# A crystal with a set formation energy, sought among crystals that contain palladium

Among 15 crystals that contain palladium, one with a formation energy of −0.75 eV/atom, within 0.09 eV/atom, is to be found. Candidates are calculated one at a time with PBE+U in VASP. Earlier calculations give the following values of volume per atom for the candidates.

```
candidate             volume per atom (Å³)
RbMnPdF5 (Imma)                       17.1
Eu3CuPd8As6 (C2/m)                    18.8
KCoPdF5 (Imma)                        15.6
Gd2Pd9Ge3 (C2/c)                      17.1
GdCd4Pd (Cmcm)                        23.2
Gd2TbPd (Pnma)                        28.7
Gd2Ga12Pd (P4/nbm)                    19.5
LiCoPdF6 (P4_2nm)                     11.9
Li6V2PdF18 (C2)                       11.4
Gd3Pd7BC (P6_3/mmc)                   16.8
GdPd4As6 (C2/c)                       20.0
GdCoPd12 (Fm-3c)                      17.1
Eu2In16Pd2Pt5 (Cmmm)                  23.0
Eu4Au9Pd13 (P-6m2)                    20.6
Gd3Pd2Pt5As4 (C2/m)                   18.7
```

Earlier results for crystals that contain palladium show that those with a larger volume per atom mostly have a higher formation energy. This was used to guide the choice.

A first calculation, for Gd3Pd2Pt5As4, gives −0.88 eV/atom. The value lies below the target. A larger volume per atom is therefore sought, and Gd2Ga12Pd, at 19.5 Å³, gives −0.38 eV/atom. The value lies above the target. A smaller volume per atom is therefore sought, and Eu3CuPd8As6, at 18.8 Å³, gives −0.70 eV/atom. This crystal matches the target, so the search is stopped. Total: three runs.